Using r2SCAN in VASP, the pressure is varied until the lattice parameter a of SrZrAl2O6 (P4/mmm) lies within 0.0020 Å of 3.6587 Å. Only the settings 0, 2, 4 and 6 GPa were available for the runs.

A first run is made at 0 GPa and gives 3.6841 Å. So far the result is too high, and because pressure usually shortens the lattice parameters, the search moves to 2 GPa. There the calculation gives 3.6732 Å.

From a linear estimate through the last two runs, the target lies near 4.7 GPa, so the next run is at 4 GPa, the closest setting available. It gives 3.6626 Å. The direction was right, the distance not. At 6 GPa, further on, the result is 3.6525 Å. Between 4 GPa and 6 GPa, two neighbouring settings, the result passes through 3.6587 Å, but neither one lies within the tolerance. The nearest result is 3.6626 Å for 4 GPa. A straight line between them would reach the target at roughly 4.8 GPa.